Exercise: at which pressure does the density of HfN (rock salt) reach 17.06 g/cm³, within 0.20 g/cm³? We answer this with PBE calculations in the unnamed code. Consider only -2, 0, 3, 7, 15, 30, 50, 75 and 100 GPa, since runs at any other setting are not possible here.

We begin at 0 GPa and obtain 13.59 g/cm³.

With the value too low, the next setting is chosen on the side indicated by the fact that pressure raises the density. This is 30 GPa, and the result is 14.92 g/cm³.

Drawing a straight line through the last two results puts the target near 78.3 GPa. The closest setting available is 75 GPa. It gives 16.44 g/cm³.

A linear estimate based on the last two runs gives about 93.4 GPa. At 100 GPa, the nearest available setting, the result is 17.15 g/cm³.

With 17.15 g/cm³ at 100 GPa, the search is complete after four runs.

The complete sequence of runs is summarized below.

```
pressure (GPa)  density (g/cm³)
0                         13.59
30                        14.92
75                        16.44
100                       17.15
```